The question addressed here is at which pressure the Fermi velocity of MoN (NiAs type) equals 6.90 ×10⁵ m/s to within 0.01 ×10⁵ m/s. Calculations with PBE in VASP are used to answer it. The available runs are restricted to the settings 0, 2.5, 5, 7.5 and 10 GPa.

Starting at 0 GPa, the calculation returns 6.75 ×10⁵ m/s.

Because the initial run was made at the extreme setting and its value was too low, the search could continue in one direction only. At 5 GPa the value is 6.85 ×10⁵ m/s.

A linear estimate from the last two runs places the target near 7.5 GPa. The closest setting available, 7.5 GPa, yields 6.90 ×10⁵ m/s.

This meets the target within the tolerance, and the search is concluded.